Finding the pressure that gives CoNiMo4 (R-3m) a chosen lattice parameter c

To find where the lattice parameter c of CoNiMo4 (R-3m) equals 17.01 Å within 0.04 Å, we vary the pressure and calculate each setting with PBE in VASP 6.6.1. We compute this quantity only at 0, 1.5, 3 and 6 GPa.

We start at 0 GPa and obtain 17.17 Å. So far the value is too high. The known trend that pressure usually shortens the lattice parameters points toward 3 GPa, and the run there produces 16.82 Å. A straight line through the last two runs reaches the target at about 1.4 GPa. The nearest available setting, 1.5 GPa, gives 16.99 Å. This run satisfies the tolerance and completes the search.